Matching a target transverse speed of sound within crystals of space group P4/mmm

Target: a transverse speed of sound of 1.87 km/s, within 0.05 km/s. Candidates: 12 crystals of space group P4/mmm. I calculate them one by one with PBEsol, in VASP. The mean atomic mass of each candidate is already known:

| candidate | mean atomic mass (u) |
|---|---|
| ZrTaAl2 | 81.5 |
| HgPt | 197.8 |
| CdPt | 153.7 |
| Cu5Ag | 70.9 |
| ScTiN2 | 30.2 |
| InCuPt2 | 142.1 |
| ZnPt | 130.2 |
| La2AsP | 95.9 |
| Cd4Te3Se | 113.9 |
| Y2CuIr | 108.4 |
| Cs2CuBiF6 | 65.2 |
| TaNbSi2 | 82.5 |

I rely on a trend seen in earlier results for crystals of space group P4/mmm: a higher mean atomic mass usually means a lower transverse speed of sound.

The first calculation, for ZrTaAl2, gives 2.90 km/s.

That is above the target. Next is Cd4Te3Se, with a higher mean atomic mass of 113.9 u. Result: 1.81 km/s.

The last two results, joined by a straight line, point to a mean atomic mass of about 112.1 u. I pick Y2CuIr, at 108.4 u, and get 2.16 km/s.

I found no match. From the results so far and the rule behind the search, the crystal I want should have a mean atomic mass between 108.4 u and 113.9 u, but none of the untried candidates falls in that range. The closest was Cd4Te3Se, at 1.81 km/s.